Setting the minimum direct gap of SrCaTi2O6 (P4/mmm) by pressure

Sought here is the pressure at which SrCaTi2O6 (P4/mmm) attains a minimum direct gap of 2.593 eV, within 0.004 eV, as calculated with r2SCAN in GPAW 26.7.0. Runs are restricted to 0, 1.5, 3 and 6 GPa, and no intermediate settings can be computed.

The first run, at 0 GPa, gives 2.561 eV. A value that is too low, from a first run at an extreme setting, leaves settings on one side only. Next in line was 3 GPa, which gave 2.605 eV.

From a linear estimate through the last two runs, the target lies at about 2.2 GPa. The closest setting, 1.5 GPa, gives 2.583 eV. Neither 1.5 GPa nor 3 GPa comes within the tolerance, although their results enclose 2.593 eV and no setting lies between them. Of the two, 1.5 GPa is closer, with 2.583 eV. Interpolating linearly gives about 2.2 GPa as the point where 2.593 eV would be reached.